The task is to find the biaxial strain in the (001) plane at which TiNbSi4 (Pmma) has a mean nearest-neighbour distance of 2.43 Å, within 0.01 Å. Calculations with PET-OMat-S in UPET 0.3.1 provide the answer. For this task, you pick your runs from -4.5, -3, -1.5 and 0 % and from nothing else.

At -1.5 %, the first calculation yields 2.49 Å. The current value is too high. From physics we know that stretching a crystal usually moves its atoms apart, so -4.5 % is the sensible next choice. It yields 2.44 Å. With this result the search is complete.